A crystal with an elastic constant C11 of 231.58 GPa, to within 9.00 GPa, is to be found among 14 crystals of space group Fm-3m. Each candidate is calculated in turn with PET-OMat-S in UPET.

Values of the volume per atom from earlier calculations are given below for all candidates.

| candidate | volume per atom (Å³) |
|---|---|
| AlCu3 | 12.386 |
| K2NaWF6 | 16.643 |
| CuPt7 | 15.174 |
| SrRu2PbO6 | 12.617 |
| Ba2YNbO6 | 15.611 |
| AgAu7 | 17.919 |
| La2CrFeO6 | 12.213 |
| K2ReBr6 | 33.597 |
| Pd7Sb | 15.894 |
| Ba2SbAsS6 | 25.027 |
| Rb2CuPbBr6 | 33.973 |
| AlPd7 | 15.074 |
| Cs2AlAgBr6 | 32.694 |
| SrSnBi2O6 | 16.699 |

Earlier results for crystals of space group Fm-3m show that those with a larger volume per atom mostly have a lower elastic constant C11. This was used to guide the choice of candidates.

The calculation for the first candidate, Ba2YNbO6, yields 260.40 GPa. The last value lies above the target. Moving to a larger volume per atom, SrSnBi2O6 (16.699 Å³) is calculated, and 225.21 GPa is obtained. The target 231.58 GPa is thereby met, so this crystal was taken as the one looked for.